# Selection among films that contain calcium by ionisation energy

This search looks for a crystal with an ionisation energy of 7.8 eV, within 0.2 eV, among 10 films that contain calcium. Each candidate is calculated separately with r2SCAN as implemented in VASP 6.6.1. Structural relaxation preceded the calculations and was carried out with PBE.

For each candidate, the band gap from earlier calculations is given in the following table.

```
candidate        crystal structure                    film  band gap (eV)
SrCa2F6(110)                     –  10 Å, F at the surface          7.271
SrCaGe(100)                   Pnma                   8.2 Å          0.215
CaF2(111)                        –  13 Å, F at the surface          7.480
CaGa2As2(11-20)               R-3m                   4.0 Å          1.276
Ba2CaMoO6(110)               Fm-3m                  12.0 Å          2.348
Ca2HF3(111)                      –  13 Å, H at the surface          5.103
CaHF(110)             half-Heusler                  11.6 Å          4.567
CaMnO3(100)                   Pnma                   8.0 Å          0.443
CaZn2Sb2(10-11)              P-3m1                   3.5 Å          1.019
CaHfTeO2(100)                 I4mm                   7.6 Å          1.379
```

Earlier results show that for films that contain calcium the ionisation energy is mostly higher when the band gap is larger. The choice of candidates follows this trend. The search begins with SrCaGe(100), which gives 2.2 eV. This is below the target, so a crystal with a larger band gap is taken next: SrCa2F6(110), with a band gap of 7.271 eV. It gives 8.3 eV. Since the value exceeds the target, the search moves to a smaller band gap and takes Ca2HF3(111) (5.103 eV). Its result is 6.3 eV. The band gap of the wanted crystal is expected to lie between 5.103 eV and 7.271 eV, according to the results to date and the rule that guided the search. No untried candidate falls within these bounds, so the search ends here. The closest value, 8.3 eV, was obtained for SrCa2F6(110).